Using PBE in VASP 6.6.1, we search for the strain along [0001] under uniaxial stress at which HfTi3P3C (R3m) has a density of 6.051 g/cm³, to within 0.005 g/cm³. Calculations are available only at -4.5, -3, -1.5 and 0 %.

At 0 %, the first calculation yields 6.022 g/cm³. The value so far is too low. Since stretching a crystal usually lowers its density, the next run used −3 %, which gave 6.085 g/cm³. From the last two runs, a linear estimate puts the target at about −1.4 %. The closest available setting is −1.5 %, which gives 6.054 g/cm³. The target of 6.051 g/cm³ is thus met within the tolerance, and the search stops here.